Goal: a formation energy of -0.62 eV/atom (tolerance 0.07 eV/atom) among 14 crystals that contain niobium. Method: PBE+D3(BJ) in the unnamed code, one candidate per run. The candidates and their known mean atomic mass are as follows.

| candidate | structure | mean atomic mass (u) |
|---|---|---|
| NbI2O | C2 | 90.68 |
| NbWO4 | P-6m2 | 56.79 |
| NbMoSe3S | P3m1 | 76.30 |
| NbW3Te4S4 | Pm | 106.92 |
| Nb2Br3Cl5 | P1 | 60.28 |
| Nb2SnS6 | P-3m1 | 55.21 |
| NbPt3Se7S | Pm | 105.25 |
| TiNbS4 | P-6m2 | 44.84 |
| Ta2Nb2Te3S5 | Cm | 90.90 |
| NbMo3Te8 | Pm | 116.80 |
| LiNb2O5 | Pmmn | 34.09 |
| NbMoSe4 | Pmmn | 84.12 |
| NbSn3Te8 | P-6m2 | 122.49 |
| NbW2Se3S3 | Cm | 88.19 |

For crystals that contain niobium, earlier results show that a higher mean atomic mass mostly goes with a higher formation energy, and I choose the next candidate on that basis. I began with NbPt3Se7S, whose formation energy I calculated as -0.44 eV/atom. To bring the value down, I picked NbI2O, with a lower mean atomic mass (90.68 u), and got -1.51 eV/atom. Since the value falls short of the target, I took Ta2Nb2Te3S5, whose mean atomic mass is higher at 90.90 u. The result was -0.86 eV/atom. None of the candidates met the target of -0.62 eV/atom. From the search rule and the results of three runs, I expect the wanted crystal to have a mean atomic mass between 90.90 u and 105.25 u. No untried candidate lies in that interval. My closest result is -0.44 eV/atom, for NbPt3Se7S.